Our question: among 9 crystals of four elements, which one has a density of 4.26 g/cm³, to within 0.09 g/cm³? Each candidate is calculated separately with PBE in VASP 6.6.1.

We already have the mean atomic mass for all the candidates, as listed here.

```
candidate            mean atomic mass (u)
Li8Ge2SO7 (Pm)                         19
TaPb2BiO6 (Pmm2)                       90
Al3InSb2P2 (Pm)                        63
SrCa3Hg2Sn2 (P-4m2)                   106
Sc2CuSiN4 (P-6m2)                      30
SrScCuS3 (Cmcm)                        49
RbGaSiO4 (P6_3)                        35
Al3Ga2InN6 (P31m)                      35
Al3InSbAs3 (R3m)                       68
```

Among crystals of four elements, earlier results show that the density is mostly higher when the mean atomic mass is higher. This guides our choice of candidate.

1. First up is Al3Ga2InN6, for which we obtain 4.91 g/cm³.
2. The result is above the target. Following the rule of thumb, we move to a lower mean atomic mass and choose Li8Ge2SO7 (19 u), which gives 2.91 g/cm³.
3. If the mean atomic mass and the result were linked by a straight line, the target would sit at about 30 u. We choose Sc2CuSiN4, whose mean atomic mass of 30 u is closest, and get 4.18 g/cm³.

This lies within the tolerance, so the search ends with this crystal.